Crystals with the Heusler structure: selection by lattice parameter a

Question: which of 12 crystals with the Heusler structure has a lattice parameter a of 6.62 Å, within 0.05 Å? The lattice parameter a is calculated with r2SCAN in the unnamed plane-wave code, one candidate at a time. The mean atomic mass of each candidate is already known:

| candidate | mean atomic mass (u) |
|---|---|
| MnAlRu2 | 71 |
| Al2NiRu | 53 |
| YInCu2 | 83 |
| ZnCd2Ag | 100 |
| NbWMo2 | 117 |
| MnCo2Si | 50 |
| NaSrIn2 | 85 |
| VAlNi2 | 49 |
| TiTa2W | 148 |
| FeCo2Pb | 95 |
| TiTaCu2 | 89 |
| TmInAu2 | 169 |

Earlier results for crystals with the Heusler structure show that those with a higher mean atomic mass mostly have a larger lattice parameter a. This guides the choice of candidates.

MnAlRu2 is taken first. Result: 5.95 Å. Below target, so the next choice is ZnCd2Ag, with a higher mean atomic mass of 100 u. It yields 6.63 Å. This meets the target within the tolerance, and the search among the crystals ends here.